# Finding the strain along [100] under uniaxial stress that gives CuAg5Sn2 (Pmm2) a chosen uniaxial stress

For CuAg5Sn2 (Pmm2), we want the strain along [100] under uniaxial stress that gives a uniaxial stress of 0.8 GPa within 0.2 GPa. Calculations with PBEsol in VASP 6.6.1 settle this. We can run the calculations at -1.5, -0.75, +0.75 and +1.5 %, and at no other settings.

At +1.5 %, the first result is 1.5 GPa. Because more stretching needs more tensile stress, a value that is too high calls for +0.75 % next. This run gives 0.8 GPa. That meets the target: at +0.75 %, the result is 0.8 GPa, after two runs in all.